The task was to find which of 8 crystals that contain silicon had a density of 7.39 g/cm³, within 0.20 g/cm³. The density was calculated with PBEsol in GPAW 26.7.0 for one candidate at a time.

The known mean atomic mass of each candidate is given below.

```
candidate      structure  mean atomic mass (u)
CaAlSi             P-6m2                    32
NiPtSiGe          Pmc2_1                    89
NbMo2Si5Ge            Cm                    55
NaAlSi      half-Heusler                    26
ZrHfSiC           P4/mmm                    77
ZrHfTiSiO8          Imm2                    39
Ti3MoSi4            Pmmm                    44
TiSiC2             P-4m2                    25
```

We used a trend seen in earlier results for crystals that contain silicon: a higher mean atomic mass mostly went with a higher density.

1. The first candidate was TiSiC2, whose density came out at 3.56 g/cm³.
2. With the result too low, we chose NbMo2Si5Ge, whose mean atomic mass of 55 u was higher. Its calculation gave 6.59 g/cm³.
3. Because the last result was too low, ZrHfSiC, with a higher mean atomic mass of 77 u, was calculated next and gave 8.18 g/cm³.

At this point the search was ended. The results gathered over three runs and the rule behind the search indicated a mean atomic mass between 55 u and 77 u for the wanted crystal, but no candidate that had not yet been tried lay there. The closest value recorded was 8.18 g/cm³, found for ZrHfSiC.